Using VASP 6.6.1 with r2SCAN, we search for the pressure at which the band gap of LuAl2BiO6 (Fm-3m) equals 3.217 eV within 0.010 eV. Calculations can only be run at the following settings: 0, 3, 6 and 9 GPa.

We start at 6 GPa, which gives 3.149 eV.

Since the value is too low and one run cannot indicate the direction, we try 0 GPa next. This gives 3.019 eV.

A straight line through the last two runs reaches the target at about 9.1 GPa. The nearest available setting is 9 GPa, which gives 3.211 eV.

As this falls within the tolerance, we stop the search, having made three runs in total.